I looked among 10 crystals that contain indium for a mean nearest-neighbour distance of 2.48 Å, within 0.03 Å. The mean nearest-neighbour distance was calculated for one candidate after another, with PBEsol in the unnamed plane-wave code.

For all candidates, the mean atomic mass was known beforehand. It is listed here.

```
candidate      structure  mean atomic mass (u)
AlInCu2O4           P2/m                 41.61
MgIn4CdO8          F-43m                 51.71
In2SbP               R3m                 95.59
ZrInNi4            F-43m                 73.47
TaNbIn2O8             P2                 52.62
BaCaInRuO6         F-43m                 48.93
AlIn2Cu3O6          C2/m                 45.27
In3Sb2P             Pmm2                103.16
Al3Ga4InSbAs7         Pm                 70.05
In2Ni          CdI2 type                 96.11
```

For crystals that contain indium, earlier results indicate that a higher mean atomic mass mostly goes with a larger mean nearest-neighbour distance, and I chose the candidates with this in mind. My first calculation was for In2Ni. The result is 2.62 Å. That is too high, so I turned next to a crystal with a lower mean atomic mass: In2SbP, whose mean atomic mass is 95.59 u. It gives 2.62 Å. Since the result is too high, the next candidate has a lower mean atomic mass. I chose ZrInNi4 (73.47 u), which gives 2.55 Å. A straight line through the last two results puts the target at a mean atomic mass of about 51.35 u. Of the remaining candidates, MgIn4CdO8 comes nearest, at 51.71 u. It gives 2.13 Å. A straight line through the last two results puts the target at a mean atomic mass of about 69.84 u. Of the remaining candidates, Al3Ga4InSbAs7 comes closest (70.05 u), and it gives 2.47 Å. I therefore take this crystal as the answer to the search, after five runs in total.